# Finding the share of Mg replaced by Cd that gives MgSe (zinc blende) the wanted maximum zone-centre vibration frequency

For MgSe (zinc blende), we want the share of Mg replaced by Cd at which its maximum zone-centre vibration frequency equals 296.3 cm⁻¹ within 5.0 cm⁻¹. Runs with PBEsol in VASP settle this. Calculations were possible only at 0, 25, 50, 75 and 100 %.

Starting with 0 %, we get 314.8 cm⁻¹. Our first run used the outermost setting there is, and the value it gave is too high. That leaves just one side to explore, so we move on to 50 %, which yields 285.8 cm⁻¹. The straight line through the last two points meets the target at roughly 32 %. At 25 %, the closest available setting, the result is 298.0 cm⁻¹. The result is within the tolerance, so the search is complete after three runs in total.

All of the runs described above are gathered in the table that follows, in the order they were made.

```json
[
  {"share replaced (%)": 0, "max. vibration at Γ (cm⁻¹)": 314.8},
  {"share replaced (%)": 50, "max. vibration at Γ (cm⁻¹)": 285.8},
  {"share replaced (%)": 25, "max. vibration at Γ (cm⁻¹)": 298.0}
]
```